Targeting a specified mean nearest-neighbour distance in YGeSbS4 (I-4m2) through control of pressure

At what pressure does YGeSbS4 (I-4m2) attain a mean nearest-neighbour distance of 2.6402 Å, to within 0.0020 Å? Calculations with LDA in CP2K are used to answer this. Within this study, a crystal can be evaluated at 0, 1, 2 and 3 GPa only.

A first calculation is made at 0 GPa and returns 2.6508 Å. So far the value is too high. It is known that pressure usually brings the atoms closer together. The search therefore moves to 1 GPa, and the result is 2.6395 Å. The target of 2.6402 Å is thereby met within the tolerance, and the search stops here.